For Si12GeSn (R3m), the biaxial strain in the (0001) plane is varied until the volume per atom comes to 21.354 Å³ within 0.050 Å³. Runs use VASP 6.6.1 with PBEsol. Each run must use one of the following settings: -1.5, -0.75, 0, +0.75 and +1.5 %.

Starting at 0 %, the result is 21.092 Å³.

The current value is too low. Since stretching a crystal usually gives it more volume, the next run uses +1.5 %, which gives 21.579 Å³.

The linear estimate from the last two runs is about +0.81 %. The next run uses the nearest available setting, +0.75 %, and gives 21.334 Å³.

The tolerance is met, which completes the search after three runs.